We want the pressure at which ZnGeN2 (R3m) has a maximum zone-centre phonon frequency without LO shift of 831 cm⁻¹. A tolerance of 3 cm⁻¹ is allowed. The runs use PET-OMAD-S+D3(BJ) in UPET 0.3.1. Runs are possible only at 0, 3, 6 and 12 GPa.

We start at 0 GPa. The result is 778 cm⁻¹. As the first run was made at an end of the range and fell short, there is just one direction left to explore. Trying 3 GPa gives 792 cm⁻¹. Draw a straight line through the last two points. It hits the target near 11.4 GPa. The next run is at 12 GPa and gives 831 cm⁻¹. The tolerance is met, and no further run is needed.